Searching crystals that contain sulfur for a chosen minimum direct gap

This example searches 10 crystals that contain sulfur for a minimum direct gap of 1.16 eV, within 0.07 eV. Using GPAW 26.7.0 with PBE, we calculate the candidates one by one.

For each candidate, the formation energy is known from earlier calculations:

```
candidate	formation energy (eV/atom)
Al5AuS8 (F-43m)	-0.9264
ZnSn5Se5S (Pm)	-0.4273
CaBeS4 (P2_1/c)	-0.7843
HfS2 (P2_1/c)	-1.4878
Zn2SeS (Pmc2_1)	-0.7575
Zn4Se3S (Cm)	-0.7277
Zn2Cd3HgS6 (P3m1)	-0.6054
GePbTeS (Pmmn)	-0.2777
MgZn5S6 (Cm)	-0.9180
TiZnTl2S4 (C2/m)	-0.7404
```

Since earlier results for crystals that contain sulfur show that a higher formation energy mostly goes with a smaller minimum direct gap, we can use the formation energy to guide the choice.

The first candidate is TiZnTl2S4, with a minimum direct gap of 0.47 eV. As the value falls short of the target, a crystal with a lower formation energy is chosen next. This is Al5AuS8, at −0.9264 eV/atom, and the result is 1.13 eV. This crystal therefore meets the target, and the search stops after two runs.